Here, 11 crystals that contain silicon are candidates, and the task is to find one whose elastic constant C13 is 35 GPa, within 4 GPa. Elastic constant C13 is calculated for each in turn with PET-MAD-S 1.6 in UPET 0.3.1.

The table below lists the formation energy of each candidate, taken from earlier calculations.

\begin{tabular}{lrr}
\hline
candidate & structure & formation energy (eV/atom) \\
\hline
TiNbSi2 & R-3m & -0.3918 \\
HfSi4GeN8 & R3m & -0.9111 \\
Sc2AgSiN4 & P-6m2 & -0.9005 \\
MgSiAsP & R3m & -0.2285 \\
Si4Ge7Sn & P3m1 & 0.0659 \\
Zr3Si3N8 & R3 & -1.3178 \\
Si4Ge5Sn3 & P3m1 & 0.1118 \\
HfWSiC & R3m & -0.3847 \\
Si5Sn3C6 & R3m & 0.7762 \\
Si4GeSnC2 & P3m1 & 0.3701 \\
Si6GePb & P3m1 & 0.1965 \\
\hline
\end{tabular}

Earlier results for crystals that contain silicon show that those with a higher formation energy mostly have a lower elastic constant C13, and this guides the choice.

First, Si5Sn3C6 is calculated, giving 27 GPa. Since the result is too low, Si6GePb is chosen for its lower formation energy (0.1965 eV/atom). It gives 34 GPa. This matches the target of 35 GPa within the tolerance, and after two runs the crystal sought has been found.